To identify which of 13 crystals that contain zinc reaches a minimum direct gap of 1.10 eV within 0.10 eV, the minimum direct gap is calculated candidate by candidate with WC as implemented in FLEUR MaX-R8.1. The calculations were carried out on structures that had already been relaxed with PBE.

The following table gives the mean atomic mass of every candidate, which is known in advance.

| candidate | mean atomic mass (u) |
|---|---|
| MgZnTe2 (P3m1) | 86 |
| ZnF2 (rutile) | 34 |
| MgZnF4 (Cmmm) | 28 |
| Mg2ZnO3 (C2/m) | 27 |
| MgZnO2 (P3m1) | 30 |
| Zn2Hg3PbS6 (P3m1) | 94 |
| ZnSe (wurtzite) | 72 |
| ZnS (NiAs type) | 49 |
| ZnPbTeSe (P3m1) | 120 |
| ZnS (P6_3mc) | 49 |
| CaZnF4 (P4/mmm) | 30 |
| MgZn5O6 (P-4m2) | 37 |
| MgZnO2 (P-4m2) | 30 |

The choice of candidates was guided by earlier results for crystals that contain zinc, according to which those with a higher mean atomic mass mostly show a smaller minimum direct gap. The first crystal examined is MgZnF4, and its minimum direct gap is 4.80 eV. To lower the result, a crystal with a higher mean atomic mass is selected: ZnPbTeSe (120 u). Its calculation yields 0.85 eV. The value is too low, and Zn2Hg3PbS6, having a lower mean atomic mass of 94 u, is therefore examined. It gives 0.16 eV. The result for Zn2Hg3PbS6 moved away from the target, contrary to the rule of thumb, so the mean atomic mass alone does not decide the outcome. The search is nevertheless continued. To raise the result, a crystal with a lower mean atomic mass is selected: ZnSe (72 u). Its calculation yields 1.04 eV. This crystal meets the target within the tolerance and is thus the one being looked for.